Out of 13 films with (001) faces, one is sought whose electron affinity equals 4.43 eV within 0.10 eV. The electron affinity is computed candidate by candidate with PBE in GPAW. The band gap of every candidate is known from earlier calculations. The following table collects these values.

```json
[
  {"candidate": "Sc2AlN3(001)", "crystal structure": "Immm", "film": "18.5 Å", "band gap (eV)": 0.71},
  {"candidate": "CdSnO3(001)", "crystal structure": "Pnma", "film": "5.6 Å", "band gap (eV)": 0.89},
  {"candidate": "MgF2(001)", "crystal structure": "Pa-3", "film": "7.5 Å", "band gap (eV)": 5.40},
  {"candidate": "GaSb(001)", "crystal structure": "Pa-3", "film": "3.8 Å", "band gap (eV)": 1.31},
  {"candidate": "ScAlO3(001)", "crystal structure": "C2/m", "film": "6.4 Å", "band gap (eV)": 3.92},
  {"candidate": "AlInO3(001)", "crystal structure": "C2/m", "film": "5.9 Å", "band gap (eV)": 1.06},
  {"candidate": "ZrGeSO3(001)", "crystal structure": "–", "film": "11 Å, S at the surface", "band gap (eV)": 1.11},
  {"candidate": "TiO2(001)", "crystal structure": "Pbcn", "film": "9.9 Å", "band gap (eV)": 2.56},
  {"candidate": "WSBr(001)", "crystal structure": "F-43m", "film": "10.1 Å", "band gap (eV)": 0.69},
  {"candidate": "ZrO2(001)", "crystal structure": "P2_1/c", "film": "5.3 Å", "band gap (eV)": 3.91},
  {"candidate": "MgSiO3(001)", "crystal structure": "–", "film": "7 Å, O at the surface", "band gap (eV)": 3.28},
  {"candidate": "HfNF(001)", "crystal structure": "P-1", "film": "5.3 Å", "band gap (eV)": 2.19},
  {"candidate": "Al4GeO8(001)", "crystal structure": "C2/m", "film": "22.9 Å", "band gap (eV)": 1.96}
]
```

In films with (001) faces, the electron affinity and the band gap have mostly varied in opposite directions in earlier results. The search relies on this tendency when choosing candidates.

For the first candidate, AlInO3(001), the electron affinity is 5.39 eV. The value exceeds the target, so the search moves to a larger band gap. The next candidate, TiO2(001), has 2.56 eV. It yields 4.43 eV. It meets the target of 4.43 eV within the tolerance. The search ends after two runs.